# Screening antimony-doped crystals that contain nitrogen by change in volume per atom

Target: a change in volume per atom of 2.55 %, give or take 0.10 %. Candidates: 10 antimony-doped crystals that contain nitrogen. Method: MACE-MPA-0+D3(BJ) in MACE, one crystal per run.

From earlier calculations, the distance to the site's neighbours of each candidate is already known:

| candidate | crystal structure | defect | mean distance to neighbours (Å) |
|---|---|---|---|
| Si2GeN4 | Cc | Sb-doped, cell of 28 atoms | 2.03 |
| Si3Ge3N8 | Cc | Sb-doped, cell of 28 atoms | 1.98 |
| Ge2SiN4 | I-42d | Sb-doped, cell of 28 atoms | 2.01 |
| Si2N2O | Cmc2_1 | Sb-doped, cell of 30 atoms | 2.06 |
| Ti3Si3N8 | P-6 | Sb-doped, cell of 42 atoms | 1.99 |
| Si3N4 | I-43d | Sb-doped, cell of 28 atoms | 2.00 |
| SiGe5N8 | Pm | Sb-doped, cell of 28 atoms | 1.96 |
| CaGeN2 | I-42d | Sb-doped, cell of 32 atoms | 2.04 |
| Si2Ge3SnN8 | Pm | Sb-doped, cell of 28 atoms | 1.95 |
| SiGeSnN4 | Pm | Sb-doped, cell of 28 atoms | 2.04 |

In earlier results for antimony-doped crystals that contain nitrogen, distance to the site's neighbours and change in volume per atom mostly rise together: a larger distance to the site's neighbours, a larger change in volume per atom. That tells us where to look. Sb-doped Si3N4 first. Its change in volume per atom is 4.33 %. Since that is too high, we pick a crystal with a smaller distance to the site's neighbours, namely Sb-doped Si2Ge3SnN8 at 1.95 Å. It gives 2.42 %. On a straight line through the last two points, the target needs a distance to the site's neighbours of roughly 1.95 Å. Nearest among those left: Sb-doped SiGe5N8, at 1.96 Å. It gives 2.18 %. Sb-doped SiGe5N8 went the wrong way, against the rule of thumb. The distance to the site's neighbours does not decide everything. We continue. Since that is too low, we pick a crystal with a larger distance to the site's neighbours, namely Sb-doped Si3Ge3N8 at 1.98 Å. It gives 2.52 %. This crystal meets the condition, and the search ends here.